The question is which of 12 crystals that contain antimony has a band gap of 1.90 eV, within 0.05 eV. We calculate the band gap one candidate at a time, with PBE0 in VASP. The crystal structures were relaxed beforehand with r2SCAN.

For every candidate we already have the mean atomic mass, and the table gives it.

| candidate | structure | mean atomic mass (u) |
|---|---|---|
| Al5Ga6InSb9As3 | Cm | 83 |
| ZnSnSb2 | I-42d | 107 |
| Ga3InSb4 | Amm2 | 101 |
| InAlSb2 | P-4m2 | 96 |
| Zn2Sn2Sb3P | C2 | 96 |
| B5Sb2P3 | R3m | 39 |
| AlIn2Sb3 | I-4m2 | 104 |
| GaIn5Sb6 | P-4m2 | 115 |
| Al3GaSbAs2P | Pm | 57 |
| GaInSb2 | R3m | 107 |
| AlIn2Sb3 | C222 | 104 |
| Na4HgSb2 | R-3m | 77 |

Among crystals that contain antimony, a higher mean atomic mass has mostly gone with a smaller band gap in earlier results. We use this to decide which candidate to try.

The search begins with AlIn2Sb3 (C222), whose band gap turns out to be 1.47 eV. The result falls short of the target. Next comes Al5Ga6InSb9As3, with a lower mean atomic mass of 83 u, and it gives 1.65 eV. Treating the last two results as lying on a straight line, we expect the target near a mean atomic mass of 54 u. We take Al3GaSbAs2P, whose mean atomic mass of 57 u is closest, and get 2.01 eV. Since the value is too high, we pick a candidate with a higher mean atomic mass. That is Na4HgSb2, at 77 u, which yields 1.91 eV. This crystal satisfies the requirement, and we can stop after four runs.